At which pressure does the minimum optical phonon frequency of HgTe (P3_121) come to 33.77 cm⁻¹, within 0.70 cm⁻¹? This is determined from PBEsol calculations carried out in VASP. Calculations can be carried out only at 0, 1, 2, 3 and 4 GPa.

A first calculation at 0 GPa gives 20.83 cm⁻¹. The search began at an extreme of the available settings. The value obtained there was too low, which leaves only settings on one side. Of these, 2 GPa is taken next and gives 28.10 cm⁻¹. From a linear estimate based on the last two runs, the target lies at about 3.6 GPa. The next run is therefore made at 4 GPa, the nearest available setting, and gives 34.06 cm⁻¹. With this result inside the tolerance, the search ends.